Tuning the density of states near the Fermi level of FeNiPt (P3m1) by biaxial strain in the (0001) plane

The aim was to find the biaxial strain in the (0001) plane at which the density of states near the Fermi level of FeNiPt (P3m1) came to 0.897 states/eV per atom, within 0.007 states/eV per atom. The runs used PBEsol in Quantum ESPRESSO 7.5. Only a fixed set of settings was available for the simulations: -2, -1, 0, +1 and +2 %.

The initial run was made at 0 % and gave 0.844 states/eV per atom. Since the result fell short and a single run said nothing about the direction, -1 % was tried next. It gave 0.817 states/eV per atom. A straight line through the last two runs reached the target at about +2.0 %. The nearest available setting was +2 %, which gave 0.913 states/eV per atom. The target lay between the results at 0 % and +2 %, so the next run was at +1 %, between them. It gave 0.876 states/eV per atom. In the end the target of 0.897 states/eV per atom was bracketed but not met. The results for the neighbouring settings +1 % and +2 % both fell outside the tolerance, with +2 % nearer at 0.913 states/eV per atom. Joining them with a straight line gave an estimate of about +1.6 % for the point where the target would be reached.